The aim here is to find the biaxial strain in the (001) plane at which Si7Sn (P-43m) has a volume per atom of 22.892 Å³, within 0.020 Å³. The volume per atom was calculated with GFN1-xTB in tblite. Runs could be performed only at -1, -0.5, 0, +0.5 and +1 %.

We started at 0 %, which gives 22.960 Å³. At this point the value is too high. It is known that stretching a crystal usually gives it more volume. Following this, we chose -0.5 %, which gives 22.852 Å³. None of the settings reaches the target of 22.892 Å³ within the tolerance. It lies between the results for the neighbours -0.5 % and 0 %. Of these, -0.5 % is closer, giving 22.852 Å³, and a straight line between the two results reaches the target at about -0.31 %.